The aim is a mean nearest-neighbour distance of 2.254 Å (tolerance 0.001 Å) for NiSi (Pnma), to be reached by varying the pressure. Calculations use PBEsol in VASP. The accessible settings are restricted to 0, 2, 4 and 8 GPa.

A first calculation at 0 GPa returns 2.265 Å. 4 GPa is chosen next because the value is too high and pressure usually brings the atoms closer together. This run gives 2.254 Å. This value falls inside the tolerance, which concludes the search.